**Finding the strain along [010] under uniaxial stress that gave AuPdBi8 (C222) a set volume per atom**

Aim of this series: the strain along [010] under uniaxial stress giving AuPdBi8 (C222) a volume per atom of 29.31 Å³ within 0.01 Å³, found from runs with PET-OMat-S in UPET 0.3.1. The runs were limited to -2.25, -1.5, -0.75 and 0 %. No other settings were possible.

Run 1 was made at 0 % and gave 29.50 Å³. So far the result was too high. It is known that stretching a crystal usually gives it more volume. On that basis -0.75 % was chosen next. It gave 29.41 Å³.

A straight line through the last two runs reached the target at about -1.58 %. The nearest available setting was -1.5 %, which gave 29.31 Å³. The result lay within the tolerance, so the search stopped there.

The full list of runs, in order of execution, is given below.

```
strain (%),volume per atom (Å³)
0,29.50
-0.75,29.41
-1.5,29.31
```